My target is a density of 5.48 g/cm³ for Si2GeSnO8 (Imm2), with a tolerance of 0.02 g/cm³. I vary the biaxial strain in the (001) plane and calculate each setting with PBEsol in VASP 6.6.1. I can only run calculations at the following settings: -2, -1, 0, +1 and +2 %.

My first calculation was at 0 %. The result is 5.57 g/cm³. The value so far was too high. Since stretching a crystal usually lowers its density, I moved to +2 %, on the side this points to, and obtained 5.41 g/cm³. Drawing a straight line through the last two results, I estimate the target at roughly +1.1 %. I ran the closest available setting, +1 %, and got 5.49 g/cm³. This result lies within the tolerance, and I ended the search at this point.